For MnPSe3 (single layer), the lattice parameter a is to be brought to 5.974 Å, within 0.010 Å, by varying the share of Se replaced by S. Calculations with PBEsol in CP2K supply the values. Calculations are available only at 0, 16.7, 66.7, 83.3 and 100 %.

At 83.3 %, the starting point, the result is 6.034 Å.

This is too high, and one run does not show which direction to take. A second run at 100 % gives 5.974 Å.

The target was 5.974 Å. This result is within the tolerance, so no further run is needed.